Our task is to find, among 9 crystals with the cubic perovskite structure, a crystal whose band gap is 3.669 eV, within 0.100 eV. Each candidate is calculated in turn with MS2, using GPAW 26.7.0. The atomic positions and cell shapes come from an earlier relaxation with PBE. For every candidate the mean atomic mass is known beforehand, and we list it below.

| candidate | mean atomic mass (u) |
|---|---|
| BaTiO3 | 47 |
| BaZrO3 | 55 |
| YAlO3 | 33 |
| SrRuO3 | 47 |
| PbTiO3 | 61 |
| CsPbBr3 | 116 |
| KMgF3 | 24 |
| SrNbO3 | 46 |
| SrZrO3 | 45 |

A useful guide comes from earlier results for crystals with the cubic perovskite structure. Those with a higher mean atomic mass mostly have a smaller band gap, so we pick candidates with this in mind. The first candidate is PbTiO3, and its band gap comes out as 1.879 eV. This is too low, so we turn to a crystal with a lower mean atomic mass: SrZrO3, whose mean atomic mass is 45 u. It gives 3.651 eV. The search is finished, since this crystal comes close enough to 3.669 eV. It took two runs.